## Step by step: choosing the pressure for a wanted lattice parameter b in AlB5N6 (Amm2)

For AlB5N6 (Amm2), we looked for the pressure at which the lattice parameter b was 2.5805 Å, give or take 0.0008 Å. We ran rev-vdW-DF2 in VASP 6.6.1 at one setting after another. We restricted ourselves to 0, 1.5, 3, 4.5 and 6 GPa, because no calculations could be carried out at any other setting.

At 6 GPa, the first calculation gave 2.5764 Å.

At this point the value was too low. We knew that pressure usually shortens the lattice parameters, so we chose 4.5 GPa as the next setting, on the side that this pointed to. It gave 2.5803 Å.

That result fell within the tolerance of the target, and we ended the search after two runs.